Question: which of 12 crystals of two elements has an elastic constant C12 of 167.43 GPa, within 6.00 GPa? The elastic constant C12 is calculated with SCAN in VASP 6.6.1, one candidate at a time.

The volume per atom of each candidate, known from earlier calculations, is listed below.

```
candidate           volume per atom (Å³)
CaF2 (fluorite)                   13.263
AlPd (CsCl type)                  13.938
AlAs (wurtzite)                   22.799
PbTe (rock salt)                  34.323
CaPd (CsCl type)                  21.366
SnSe (rock salt)                  27.018
GaAu3 (Cu3Au type)                16.687
NaF (rock salt)                   11.757
TiO2 (P4_2/mnm)                   10.407
NaI (rock salt)                   33.132
TiNb (CsCl type)                  17.296
VC (rock salt)                     8.895
```

For crystals of two elements, earlier results indicate that the elastic constant C12 is mostly lower when the volume per atom is larger. This is used to select candidates.

First, SnSe is calculated, giving 11.63 GPa.

Too low. Moving to a smaller volume per atom, VC (8.895 Å³) is calculated next and gives 168.89 GPa.

This crystal satisfies the tolerance for the target value 167.43 GPa, which ends the search after two runs.